At which pressure does InCu3O2 (R-3m) have a density of 6.90 g/cm³, within 0.04 g/cm³? The calculations below, done with PBEsol in the unnamed code, answer this. The available settings for runs are 0, 2.5, 5, 7.5 and 10 GPa, and no others.

Run one, at 0 GPa: 6.07 g/cm³. The value so far is too low. Since pressure raises the density, the next run was 2.5 GPa, which gave 6.31 g/cm³.

The linear estimate from the last two runs is about 8.6 GPa. The closest setting available is 7.5 GPa, giving 6.71 g/cm³. A straight line through the last two runs reaches the target at about 9.9 GPa. The nearest available setting is 10 GPa, which gives 6.88 g/cm³. The result is within the tolerance. The search is finished after four runs.